Problem: find the strain along [110] under uniaxial stress for which the calculated volume per atom of AlPt3 (Cu3Au type) lies within 0.02 Å³ of 14.63 Å³. Method: PBEsol, in VASP. Only the following settings are available for runs: -1.5, 0, +1.5 and +3 %.

The run at 0 % comes first and gives 14.52 Å³. Here stretching a crystal usually gives it more volume. With the value so far too low, that places the next run at +3 %, and the result there is 14.68 Å³. From a straight line through the last two points we estimate +2.1 %. The closest setting available is +1.5 %, giving 14.60 Å³. Between +1.5 % and +3 %, which are adjacent settings, the result crosses the target of 14.63 Å³. Neither of them is within the tolerance, however. Of the two, +1.5 % comes closest with 14.60 Å³. Drawing a straight line between the two results, we would expect the target at about +2.1 %.